## A search among crystals of space group Pm-3m for a specified entropy at 298 K

This brief records a search among 12 crystals of space group Pm-3m for an entropy at 298 K of 63.08 J/(K·mol of atoms) (tolerance 1.00 J/(K·mol of atoms)). Each candidate is calculated in turn with VASP at the PBEsol level. For each candidate, the mean nearest-neighbour distance has already been calculated. These values are as follows.

```
candidate,mean nearest-neighbour distance (Å)
La3YSe4,2.974
La4Te3S,3.135
SrPb3Se4,3.067
La4PS3,2.923
Ba4Te3Se,3.428
Ta3NbC4,2.222
ZrTi3C4,2.203
SrCd3O4,2.408
Cs3RbI4,3.787
Sr3SbN,2.784
Sc4Sb3P,2.844
Na4HF3,2.329
```

Earlier results for crystals of space group Pm-3m show that those with a larger mean nearest-neighbour distance mostly also have a higher entropy at 298 K. This relation guides the choice of the next candidate.

The search starts with Sc4Sb3P, and the result is 33.63 J/(K·mol of atoms). The value lies below the target. Moving to a larger mean nearest-neighbour distance, the next choice is Cs3RbI4 (mean nearest-neighbour distance: 3.787 Å), with the result 62.56 J/(K·mol of atoms). Since the value is sufficiently close to the target of 63.08 J/(K·mol of atoms), this is the crystal that was being looked for. The search required two runs.